We looked for the share of N replaced by As that brings the volume per atom of GaN (wurtzite) to 15.921 Å³, with a tolerance of 0.600 Å³, using r2SCAN in VASP. The calculations could be done at 0, 33.3, 50, 83.3 and 100 % only.

The run at 100 % comes out at 22.775 Å³. The value from the first run, at the extreme setting, was too high. With only one direction left to go, we moved on to 83.3 %. This run gave 20.415 Å³.

Following a straight line through the two latest points, the target should be at roughly 51 %. At 50 %, the closest setting available, we get 16.268 Å³. That is within the tolerance, so the search stops here.